Target: a band gap of 2.63 eV within 0.10 eV, among 10 crystals of space group I-42d. Each candidate is calculated in turn with PBEsol in FLEUR. Crystal structures relaxed with r2SCAN before these calculations. Candidates and their known mean atomic mass:

| candidate | mean atomic mass (u) |
|---|---|
| MgGeN2 | 31 |
| GaAuS2 | 83 |
| Ga2SiS | 50 |
| HfGe2N4 | 54 |
| AgPN2 | 42 |
| Be2TeSe | 56 |
| CdGeAs2 | 84 |
| LiAlS2 | 25 |
| AlCuSe2 | 62 |
| TlAgS2 | 94 |

In earlier results for crystals of space group I-42d, mean atomic masses and band gaps mostly move in opposite directions: a higher mean atomic mass usually means a smaller band gap. This guides the choice.

AlCuSe2 first. Its band gap comes out as 0.92 eV. Below the target, so a lower mean atomic mass is tried next. MgGeN2, at 31 u, gives 2.63 eV. Close enough to 2.63 eV, so this is the crystal sought.